Question: at which strain along [010] under uniaxial stress does the density of Mn2Fe3 (Fmmm) reach 8.650 g/cm³, within 0.008 g/cm³? Calculations with PBEsol in the unnamed code answer it. Runs are possible only at -2.4, -1.2, 0, +1.2 and +2.4 %.

At 0 %, the first result is 8.586 g/cm³. Because stretching a crystal usually lowers its density, a value that is too low calls for a step toward −1.2 %. That run yields 8.623 g/cm³. By a straight line through the two latest runs, the target falls at about −2.1 %. The closest setting, −2.4 %, yields 8.652 g/cm³. The result is close enough to the target of 8.650 g/cm³. The search stops here.

This table collects the runs described above and keeps their original order.

| strain (%) | density (g/cm³) |
|---|---|
| 0 | 8.586 |
| −1.2 | 8.623 |
| −2.4 | 8.652 |